## Tuning the in-plane stress of AlSb (zinc blende) through the biaxial strain in the (111) plane

The question here is which biaxial strain in the (111) plane brings the in-plane stress of AlSb (zinc blende) to −1.4 GPa within 0.2 GPa. It is answered with r2SCAN calculations in VASP. The choice is limited to -2, -1, +1 and +2 %, because runs were possible only at these settings.

The first run, at +2 %, gives 2.3 GPa.

Up to this point the value was too high. It is known that more stretching needs more tensile stress, so the search moved to +1 % and obtained 1.2 GPa.

A linear estimate from the last two runs puts the target at about −1.4 %, so the next run is at −1 %, the nearest setting available. It gives −1.3 GPa.

The target is reached at −1 %, where the value is −1.3 GPa. The search took three runs.